A search of crystals of space group Cm for a specified band gap

Among 12 crystals of space group Cm, one is sought whose band gap equals 0.881 eV within 0.100 eV. The candidates are calculated one after the other with PBE in the unnamed code.

For each candidate, the mean nearest-neighbour distance has already been calculated. The values are as follows.

```
candidate      mean nearest-neighbour distance (Å)
NiAgAuPd                                      2.69
AlGa4InN6                                     1.95
HfTiGe2O8                                     1.92
MnAlGaFeF10                                   1.88
Sc2Nb2AgAu                                    2.97
CsLaZrHfO6                                    2.21
InCd2AgSe4                                    2.64
YAlInN3                                       2.03
Hf3SnTeSe2S5                                  2.61
Cs4NbBiBr9Cl3                                 2.86
Cs2SnI3BrCl2                                  2.98
AlGa3SbAs2P                                   2.47
```

Among crystals of space group Cm, the band gap has in earlier results mostly fallen as the mean nearest-neighbour distance rises, and the search is guided accordingly.

The search begins with Sc2Nb2AgAu. Its band gap is calculated to be 0.000 eV. The result lies below the target. The next choice is therefore Hf3SnTeSe2S5, whose mean nearest-neighbour distance of 2.61 Å is smaller. Its result is 0.000 eV. Since the value is too low, a candidate with a smaller mean nearest-neighbour distance is chosen, namely CsLaZrHfO6 (2.21 Å). The calculation gives 3.150 eV. The last two results, joined by a straight line, point to a mean nearest-neighbour distance of about 2.50 Å. The nearest candidate left is AlGa3SbAs2P (2.47 Å), which gives 0.253 eV. The search therefore ends without a match. On the evidence of the results so far and the rule that guided the search, the wanted crystal should have a mean nearest-neighbour distance between 2.21 Å and 2.47 Å, yet none of the untried candidates falls within that interval. The closest value obtained was that of AlGa3SbAs2P, at 0.253 eV.